We want to find the biaxial strain in the (001) plane at which the maximum zone-centre phonon frequency without LO shift of Si5Sn (Imm2) reaches 499.3 cm⁻¹, within 1.0 cm⁻¹. We answer this with calculations using GFN1-xTB in tblite. The runs are limited to -3, -2, -1 and 0 %.

At 0 %, the first run gives 478.6 cm⁻¹. The search started at one end of the range, and the result was too low. That leaves only the settings on one side. I chose -2 % for the next run. The result was 492.6 cm⁻¹.

The last two runs give a linear estimate of about -3.0 %. The nearest available setting is -3 %. It gives 499.0 cm⁻¹. This result is within the tolerance. The search took three runs in total.

The table below lists all runs in the order they were made.

| strain (%) | max. phonon at Γ, no LO shift (cm⁻¹) |
|---|---|
| 0 | 478.6 |
| -2 | 492.6 |
| -3 | 499.0 |